Which of the crystals that contain germanium has the wanted density

Target density: 8.4 g/cm³, within 0.3 g/cm³. Candidates: 15 crystals that contain germanium. Calculated one by one, LDA, VASP.

Mean atomic mass for all candidates, known beforehand:

```
candidate,structure,mean atomic mass (u)
ZrHfTi2Si2Ge2,Pm,71
Li4GeO4,Cmcm,18
GeSnPb2C2,P3m1,105
MgGeSb2,R3m,85
Fe2Pd4SiGe,P4/mmm,80
Si2Ge,I-4m2,43
Tl3Ge,P6_3/mmc,171
Ge9Sn,Imm2,77
HfGe3Sn4N8,Pm,61
SiGeSn2O8,Cmm2,39
PbGeO3,cubic perovskite,66
Zr2GeO6,Immm,39
Ta2GeC,P3m1,112
Ir3Ge,I4/mcm,162
AlNi4Ge3,Im-3m,60
```

We pick using a trend seen before in crystals that contain germanium. Those with a higher mean atomic mass mostly have a higher density. The trend is not assumed beyond crystals that contain germanium. Ta2GeC first. Result: 11.4 g/cm³. Too high. Next comes Ge9Sn, whose mean atomic mass is lower at 77 u. Its result is 5.4 g/cm³. Linear estimate: mean atomic mass near 94 u. Nearest remaining candidate is MgGeSb2, at 85 u. Got 4.6 g/cm³. Result for MgGeSb2 went the wrong way. Mean atomic mass alone does not decide it. Continuing. Under target, so higher mean atomic mass next. Candidate GeSnPb2C2, mean atomic mass 105 u. Result: 8.4 g/cm³. This is the one. We stop here.